Calculations with MACE-MPA-0 in MACE are used to determine the pressure at which the volume per atom of In4BiSb3 (I4mm) equals 29.0 Å³, within 0.1 Å³. Calculations are available only at the following settings: 0, 0.5, 1, 1.5 and 2 GPa.

Starting at 0 GPa, the calculation returns 31.3 Å³. It is known that pressure lowers the volume per atom. As the value was too high, the search moved to 1 GPa, and the result was 29.9 Å³. The linear estimate from the last two runs is about 1.64 GPa. The run is made at 1.5 GPa, the nearest available setting, and gives 29.4 Å³. Linear estimation from the last two runs places the target near 1.90 GPa. The closest available setting, 2 GPa, gives 29.0 Å³. This is within the tolerance, and the search was stopped after four runs.